The aim is to find the biaxial strain in the (001) plane at which the density of Mg2ZnO3 (I4/mmm) reaches 4.78 g/cm³, within 0.01 g/cm³. Calculations with rigid-ion Morse in LAMMPS 22 Jul 2025 answer this. The available runs cover the settings 0, +0.75, +1.5 and +2.25 %. No other setting can be run.

A first calculation is made at +0.75 %. It yields 4.74 g/cm³.

The value obtained so far was too low. It is known that stretching a crystal usually lowers its density. The next run therefore used 0 %, on the side this points to. It gave 4.78 g/cm³. This result lies within the tolerance, so the search ends here.